Which biaxial strain in the (001) plane gives Pt2Si (I4/mmm) the Drude plasma energy we want

I search for the biaxial strain in the (001) plane that gives Pt2Si (I4/mmm) a Drude plasma energy of 7.36 eV, within 0.06 eV. The runs use r2SCAN in the unnamed code. The available runs cover -3, -1.5, 0, +1.5 and +3 %, with nothing in between.

I start at −3 % and get 8.01 eV. The first run was made at an extreme of the available settings, and the value obtained was too high. Only the settings on one side therefore remain, and 0 % is taken next. It gives 7.36 eV. It falls within the tolerance, which ends the search after two runs.